Using r2SCAN in GPAW 26.7.0, the effective hole mass is calculated for one candidate after another, in order to find which of 10 crystals that contain antimony reaches 0.131 mₑ within 0.010 mₑ.

The minimum direct gap of each candidate is known from earlier calculations and is listed below.

| candidate | structure | minimum direct gap (eV) |
|---|---|---|
| BSb | zinc blende | 2.968 |
| GaB2Sb2As | Imm2 | 1.448 |
| Rb2AgSbCl6 | Fm-3m | 2.660 |
| Ba2AgSb | Heusler | 0.817 |
| BaMnSbF | P4/nmm | 1.128 |
| Al2In4Sb3As3 | C2 | 0.629 |
| NaCdSb | P4/nmm | 0.471 |
| Hf4CoIr3Sb4 | P-43m | 1.332 |
| AlGa4InSb6 | Cm | 0.328 |
| Ca2Mg4Bi3Sb | P3m1 | 1.452 |

Earlier results for crystals that contain antimony show that those with a larger minimum direct gap mostly have a larger effective hole mass. This guides the choice of candidates.

The search begins with BaMnSbF. Its effective hole mass is calculated to be 0.454 mₑ.

As the value exceeds the target, the next candidate should have a smaller minimum direct gap. This is AlGa4InSb6, at 0.328 eV, which gives 0.068 mₑ.

The last two results suggest, by a linear estimate, a minimum direct gap of about 0.459 eV. NaCdSb is closest among those left, at 0.471 eV. It yields 0.174 mₑ.

The search therefore ends without a match. On the evidence of the results so far and the rule that guided the search, the wanted crystal should have a minimum direct gap between 0.328 eV and 0.471 eV, yet none of the untried candidates falls within that interval. The closest value obtained was that of NaCdSb, at 0.174 mₑ.